**Finding the biaxial strain in the (001) plane at which ZnCd3Se3S (Pm) has the desired volume per atom**

This search concerns ZnCd3Se3S (Pm): which biaxial strain in the (001) plane brings its volume per atom to 27.699 Å³, within 0.030 Å³? Each run is a calculation with PBE in GPAW 26.7.0. The available settings are limited to 0, +0.8, +1.6 and +2.4 %, and no runs can be made at other values.

The search begins at 0 %, with a result of 27.042 Å³.

It is known that stretching a crystal usually gives it more volume. With the current value too low, this points to +1.6 % as the next setting, which gives 27.483 Å³.

A linear estimate through the two latest runs gives about +2.38 %. The run at the nearest setting, +2.4 %, yields 27.707 Å³.

This agrees with the target of 27.699 Å³ within the tolerance. The search stops.

For reference, the runs are collected in the following table in the order carried out.

| strain (%) | volume per atom (Å³) |
|---|---|
| 0 | 27.042 |
| 1.6 | 27.483 |
| 2.4 | 27.707 |